The question in this section is which of 12 crystals that contain indium has a band gap of 1.000 eV, to within 0.070 eV. The band gap was calculated one candidate at a time with PBEsol+D3 in GPAW 26.7.0. The table below gives the mean atomic mass of every candidate, which was known beforehand.

| candidate | mean atomic mass (u) |
|---|---|
| GaIn2P3 (I-4m2) | 65 |
| AlIn3O6 (R3) | 47 |
| AlIn2Sb2P (I-4m2) | 89 |
| InTe (rock salt) | 121 |
| GaInS2 (P-6m2) | 62 |
| InP (rock salt) | 73 |
| In2BAsP2 (Imm2) | 63 |
| GaInTe2 (P-3m1) | 110 |
| GaInSe2 (R3m) | 86 |
| InSe (rock salt) | 97 |
| Al3InO6 (R3) | 29 |
| GaInAs2 (P-4m2) | 84 |

Earlier results for crystals that contain indium show that those with a higher mean atomic mass mostly have a smaller band gap, and this was used to guide the choice of candidates.

The first candidate is Al3InO6, and its band gap comes out as 3.733 eV.

Since the result is too high, I moved to InSe, whose mean atomic mass is higher at 97 u, and this gives 0.000 eV.

A linear estimate based on the last two results suggests a mean atomic mass of about 79 u. Of the remaining crystals, GaInAs2 (84 u) lies nearest to this, and its result is 0.000 eV.

The result falls short of the target, so GaInS2 was chosen for its lower mean atomic mass (62 u). It gives 1.026 eV.

GaInS2 comes out at 1.026 eV, which meets the target of 1.000 eV, so four runs were enough.